# Matching a target minimum direct gap within crystals that contain oxygen

The study searches 10 crystals that contain oxygen for one with a minimum direct gap of 1.0 eV, within 0.2 eV. We compute the minimum direct gap for one candidate after another, using WC in PySCF. A relaxation with PBEsol precedes these calculations and fixes the structures. The following table lists the mean atomic mass, known beforehand for every candidate.

| candidate | structure | mean atomic mass (u) |
|---|---|---|
| Cu2O | Pn-3m | 48 |
| NbSbO4 | Cmmm | 46 |
| CO2 | P2_13 | 15 |
| SiO2 | rutile | 20 |
| TaAlPb2O6 | P4/mmm | 72 |
| KSrCO3F | P-6m2 | 29 |
| TiO2 | I4_1/amd | 27 |
| GeO2 | rutile | 35 |
| LuGaO3 | P3m1 | 59 |
| CaTiO3 | cubic perovskite | 27 |

Among crystals that contain oxygen, a higher mean atomic mass mostly goes with a smaller minimum direct gap, according to earlier results. The search uses this to pick the next candidate.

SiO2 comes first and gives 5.2 eV. The result exceeds the target. We therefore pick LuGaO3, whose mean atomic mass is higher at 59 u, and obtain 1.0 eV. With this result the search finds its crystal and stops after two runs.